Calculations with LDA in GPAW 26.7.0 are used, one candidate at a time, to find which of 11 films with (010) faces reaches an ionisation energy of 7.435 eV, allowing 0.080 eV. All structures were first relaxed with PBE, and the properties were then calculated on those geometries. Values of the band gap from earlier calculations are available for all candidates and are shown below.

```
candidate       crystal structure             film  band gap (eV)
Si2N2O(010)                Cmc2_1            5.5 Å           2.72
HfO2(010)                  Pca2_1           10.1 Å           3.34
ZnCdHgTe3(010)               Imm2            6.9 Å           1.05
SiGe(010)                    Amm2  9.9 Å, H-capped           0.92
Li2AlGaO4(010)               C2/m            7.2 Å           2.49
AlGa2As2P(010)               Imm2           12.0 Å           0.99
Zn3TeSeS(010)                  Cm            8.2 Å           1.86
Ge3TeSeS(010)                  Cm            6.0 Å           0.93
GaInN2(010)                Pmc2_1           11.8 Å           0.49
Al4As3F3(010)                  Cm            7.9 Å           1.76
SnSiO4(010)                  Cmmm            9.8 Å           1.06
```

The choice is guided by earlier results for films with (010) faces, in which the band gap and the ionisation energy mostly rise together. The calculation for SiGe(010), the first candidate, yields an ionisation energy of 4.595 eV. That is too low, so a crystal with a larger band gap is chosen next: HfO2(010), whose band gap is 3.34 eV. It gives 7.475 eV. The result lies within the allowed deviation from the target, and this crystal ends the search.